Using VASP 6.6.1 with optB88-vdW, runs for MgZrTiO5 (Cmc2_1) at different values of pressure are made until the band gap comes within 0.004 eV of 3.316 eV. No relaxation was part of these runs. The structures had already been relaxed with r2SCAN. Of all possible settings, only 0, 2, 4 and 8 GPa can be used in a run.

At 4 GPa, the first calculation returns 3.334 eV. Above target so far. To find out which way to go, the next run is at 0 GPa and gives 3.292 eV. A straight line through the last two runs reaches the target near 2.3 GPa. The nearest available setting is 2 GPa, which gives 3.314 eV. This meets the tolerance. Search finished.